This section looks for the biaxial strain in the (010) plane that gives HfSi2GeO8 (Pm) a mean nearest-neighbour distance of 1.867 Å, allowing a tolerance of 0.002 Å. The calculations were carried out with PBEsol in Quantum ESPRESSO 7.5. The calculations were limited to the settings -1.5, 0, +1.5 and +3 %. Any answer therefore refers to one of these values rather than to a point in between.

I started at 0 %, which gives 1.837 Å.

It is known that stretching a crystal usually moves its atoms apart. As the result up to this point was too low, this pointed towards +1.5 %, which gave 1.856 Å.

A linear estimate from the last two runs puts the target at roughly +2.4 %, so the next run was at +3 %, the closest setting available. It gives 1.868 Å.

This is close enough to 1.867 Å to meet the tolerance, and so the search ended.